This entry records a search among 11 crystals that contain aluminium for an elastic constant C11 of 151 GPa, within 10 GPa. I run PBEsol in VASP 6.6.1 for one candidate at a time.

I list the formation energy of each candidate here, as known from earlier calculations.

<table>
<tr><th>candidate</th><th>structure</th><th>formation energy (eV/atom)</th></tr>
<tr><td>Al4CuMo</td><td>I4/mmm</td><td>-0.183</td></tr>
<tr><td>Al3As2N</td><td>I-4m2</td><td>-0.500</td></tr>
<tr><td>Sc4AlN5</td><td>I4/mmm</td><td>-1.879</td></tr>
<tr><td>Al2InSb3</td><td>I-4m2</td><td>-0.090</td></tr>
<tr><td>ScAl3C3</td><td>P6_3/mmc</td><td>-0.385</td></tr>
<tr><td>TiAlAgIr</td><td>F-43m</td><td>-0.515</td></tr>
<tr><td>Al3As2P</td><td>P3m1</td><td>-0.474</td></tr>
<tr><td>LaAl4</td><td>I4/mmm</td><td>-0.342</td></tr>
<tr><td>Al2Ni</td><td>antifluorite</td><td>-0.442</td></tr>
<tr><td>Al3Cu</td><td>I4/mmm</td><td>-0.038</td></tr>
<tr><td>Al3GaBiAs3</td><td>R3m</td><td>-0.218</td></tr>
</table>

Earlier results for crystals that contain aluminium show that those with a higher formation energy mostly have a lower elastic constant C11. I use this to guide the choice.

The first candidate is Sc4AlN5, and its elastic constant C11 comes out as 438 GPa. To bring the value down I go to a higher formation energy: TiAlAgIr at -0.515 eV/atom gives 207 GPa. The last two results define a straight line that reaches the target at a formation energy of about -0.184 eV/atom. Of the candidates not yet calculated, Al4CuMo (-0.183 eV/atom) is closest, and its result is 156 GPa. That matches the target of 151 GPa, so the search ends here after three runs.